## Searching crystals of space group Imma for a target minimum direct gap

Which of 11 crystals of space group Imma has a minimum direct gap of 5.536 eV, within 0.100 eV? We compute the minimum direct gap one candidate at a time with r2SCAN in VASP 6.6.1. All crystal structures had been relaxed with PBEsol before these calculations. The mean atomic mass is already known for all candidates:

| candidate | mean atomic mass (u) |
|---|---|
| SnO2 | 50.24 |
| Hf2SiN4 | 63.01 |
| BaPbO3 | 78.51 |
| ZnCdGeO4 | 44.92 |
| ZnCdSnO4 | 51.50 |
| LaAlO3 | 42.78 |
| Ge2SiN4 | 32.77 |
| MgAl2O4 | 20.32 |
| CdAl2O4 | 32.91 |
| Sc2AlInN4 | 35.97 |
| WO3 | 57.96 |

Following earlier results for crystals of space group Imma, in which a higher mean atomic mass mostly came with a smaller minimum direct gap, the choice is made accordingly.

For Ge2SiN4, the first candidate, the result is 2.862 eV. Since the value is too low, we pick MgAl2O4 with its lower mean atomic mass (20.32 u) and obtain 5.594 eV. The result is within tolerance, so this is the crystal sought, and the search ends after two runs.